Aim: to find the biaxial strain in the (0001) plane at which the density of SiGe3Sn4 (P3m1) reaches 5.04 g/cm³, within 0.02 g/cm³. Method: r2SCAN calculations in VASP 6.6.1. Calculations can be carried out at the following settings only: -1.5, 0, +1.5 and +3 %.

First setting: −1.5 %. Result: 5.40 g/cm³. At this stage the result is too high, and stretching a crystal usually lowers its density. Setting 0 % is therefore run next. It gives 5.27 g/cm³. On a linear estimate the target lies at about +2.7 %. Of the settings available, +3 % is nearest. It gives 5.03 g/cm³. The result agrees with the target of 5.04 g/cm³ to within the tolerance, so the search is complete after three runs.